Which of 13 crystals that contain tantalum has an effective electron mass of 2.0 mₑ, within 0.1 mₑ? To answer this, the effective electron mass was calculated for one candidate at a time with PBE in Quantum ESPRESSO 7.5.

Earlier calculations provide the band gap of each candidate, as given in the table below.

```
candidate,structure,band gap (eV)
LiTaO3,C2/c,4.28
ScTaGe2O6,Fm-3m,1.62
LiTa2AgO6,R3,2.39
Ta2O5,Pmmn,2.34
TaNbO5,Pmn2_1,2.22
Ta2PbO6,R3,3.08
KTaO3,cubic perovskite,2.16
Y2TaNbO8,P-4m2,1.90
Sc2TaNbO8,P2,3.66
KNaTa2O6,R3,4.51
YTaO4,P2_1,3.24
Li2TaSbO6,R-3,2.94
TaGaO4,Cmc2_1,2.44
```

Among crystals that contain tantalum, a larger band gap has mostly gone with a larger effective electron mass in earlier results, and the choice of candidates follows this trend. The search opens with Ta2O5, whose effective electron mass comes out at 0.5 mₑ. Since the value is below the target, the next choice is Sc2TaNbO8, whose band gap is larger at 3.66 eV. The result is 2.0 mₑ. Hence this crystal is the one being looked for, and no further candidates need to be examined.